Searching crystals that contain antimony for a desired elastic constant C11

Using MACE-MPA-0 in MACE, we went through 11 crystals that contain antimony one candidate at a time, looking for one with an elastic constant C11 of 58.4 GPa, within 3.0 GPa. For reference, the table below lists the mean nearest-neighbour distance of each candidate, taken from earlier calculations.

| candidate | structure | mean nearest-neighbour distance (Å) |
|---|---|---|
| MgIn2SbP | P6_3mc | 2.77 |
| Ni4Sb3S5 | R3 | 2.35 |
| NaLiNbSbS6 | R3 | 2.49 |
| AlSbP2 | R3m | 2.44 |
| CeTi2Ga2Sb | P4mm | 2.77 |
| In4Sb3P | P-43m | 2.71 |
| AuPd2SnSb | P3m1 | 2.73 |
| ScSb5O12 | R-3m | 2.02 |
| Ba3CaSb2O | P4/mmm | 2.84 |
| Nb2Cd3Sb4 | P-43m | 2.77 |
| Ni4Bi3Sb | P-6m2 | 2.65 |

In earlier results for crystals that contain antimony, candidates with a larger mean nearest-neighbour distance mostly had a lower elastic constant C11, so we let the mean nearest-neighbour distance steer the search.

1. The first candidate is Ni4Bi3Sb, with an elastic constant C11 of 144.7 GPa.
2. This is too high, so we turn to a crystal with a larger mean nearest-neighbour distance: Ba3CaSb2O, whose mean nearest-neighbour distance is 2.84 Å. It gives 33.2 GPa.
3. To bring the result up, we pick a crystal with a smaller mean nearest-neighbour distance, namely In4Sb3P (2.71 Å), and obtain 58.0 GPa.

This is close enough to 58.4 GPa to satisfy the tolerance, and we take this crystal as the result.